My question here is which of 10 films that contain sulfur reaches an electron affinity of 2.29 eV, with a tolerance of 0.09 eV. I answered it by calculating candidates one after another with revTPSS in VASP. The crystal structures used here had previously been relaxed with PBEsol.

Earlier calculations provide the band gap of every candidate, and I collect them here.

| candidate | crystal structure | film | band gap (eV) |
|---|---|---|---|
| Zn2SeS(110) | – | 8 Å, S at the surface | 2.172 |
| ZnS(11-20) | wurtzite | 11.3 Å | 2.812 |
| HgS(10-10) | P6_3mc | 7.2 Å | 0.541 |
| BaZnSO(100) | Cmcm | 5.9 Å | 2.261 |
| TiSnS4(110) | Imma | 7.5 Å | 0.710 |
| SnS(010) | Pnma | 8.0 Å | 1.155 |
| LaSO(110) | Cmce | 10.7 Å | 1.990 |
| Zn5Se3S2(110) | – | 10 Å, S at the surface | 2.016 |
| SnPbSeS(11-20) | R3m | 4.2 Å | 1.466 |
| PbS(11-20) | NiAs type | 12.2 Å | 0.663 |

For films that contain sulfur, previous results indicate that the electron affinity is mostly smaller when the band gap is larger. This tells me which candidate to take next.

The search starts with Zn5Se3S2(110). Its electron affinity is 3.74 eV. This is too high, so I turned to a crystal with a larger band gap: BaZnSO(100), whose band gap is 2.261 eV. It gives 2.33 eV. I stop here, since this crystal meets the target of 2.29 eV.